The question here is which of 13 molybdenum vacancies in crystals that contain sulfur has a defect formation energy of 6.604 eV, within 0.100 eV. The defect formation energy is calculated with PET-OMat-S+D3(BJ) in UPET, one candidate at a time. The table below lists the maximum shift of a host atom for each candidate, taken from earlier calculations.

```
candidate   crystal structure                                                                defect  max. shift of a host atom (Å)
Mo4Te3S5                 P3m1                            Mo vacancy (site 1 of 4), cell of 35 atoms                            0.2
W2Mo2TeS7                P3m1                            Mo vacancy (site 1 of 2), cell of 35 atoms                            0.2
Mo4TeSe4S3                 Pm             Mo vacancy (next to 3 S, 1 Se and 2 Te), cell of 23 atoms                            0.2
W2Mo2Se7S                P3m1                            Mo vacancy (site 2 of 2), cell of 35 atoms                            0.1
Mo4SeS7                  P3m1                            Mo vacancy (site 3 of 4), cell of 47 atoms                            0.2
MoTeS                   P-3m1                            Mo vacancy (next to 6 S), cell of 35 atoms                            0.2
WMoS4                   P-6m2  Mo vacancy, +3% biaxial strain in the (0001) plane, cell of 23 atoms                            0.0
Mo2TeS3                  P3m1                   Mo vacancy (next to 3 S and 3 Te), cell of 23 atoms                            0.2
WMo3Se2S6               P-6m2                            Mo vacancy (site 1 of 2), cell of 35 atoms                            0.1
WMoSe3S                  P3m1                                          Mo vacancy, cell of 23 atoms                            0.1
MoSeS                      Cm                            Mo vacancy (site 2 of 3), cell of 26 atoms                            0.1
Mo4Se7S                  P3m1                            Mo vacancy (site 1 of 4), cell of 35 atoms                            0.2
WMo3S8                   Pmm2                            Mo vacancy (site 3 of 3), cell of 23 atoms                            0.0
```

Among molybdenum vacancies in crystals that contain sulfur, a larger maximum shift of a host atom has mostly gone with a lower defect formation energy in earlier results. That helped decide which candidate to try.

The first candidate was the Mo vacancy in W2Mo2Se7S, with a defect formation energy of 4.752 eV. The result lies below the target. The next candidate was the Mo vacancy in WMoS4, with a smaller maximum shift of a host atom of 0.0 Å, and it gave 6.556 eV. That matches the target of 6.604 eV within the tolerance, so this is the crystal I was looking for. It took two runs to find it.